# Searching crystals with the rock-salt structure for a wanted Young's modulus

Take 10 crystals with the rock-salt structure. We look for a Young's modulus of 107.9 GPa, with a tolerance of 20.0 GPa. We calculate one crystal after another with MS2 in GPAW 26.7.0.

From earlier calculations, we already know the mean nearest-neighbour distance of each candidate. Here they are.

```
candidate  mean nearest-neighbour distance (Å)
ZnO                                     2.1356
PbS                                     2.9687
LaS                                     2.9302
MgO                                     2.1060
PbTe                                    3.2172
PbSe                                    3.0612
NiO                                     2.0943
NbC                                     2.2316
AgCl                                    2.7698
TaC                                     2.2237
```

Earlier results give us a hint for crystals with the rock-salt structure. Those with a larger mean nearest-neighbour distance mostly have a lower Young's modulus. We let this guide the choice.

The search begins with PbS. Its Young's modulus is 81.4 GPa.

The value is below the target. Next comes a crystal with a smaller mean nearest-neighbour distance: LaS, at 2.9302 Å. Its result is 108.5 GPa.

This is close enough to 107.9 GPa. So this crystal is the one we wanted.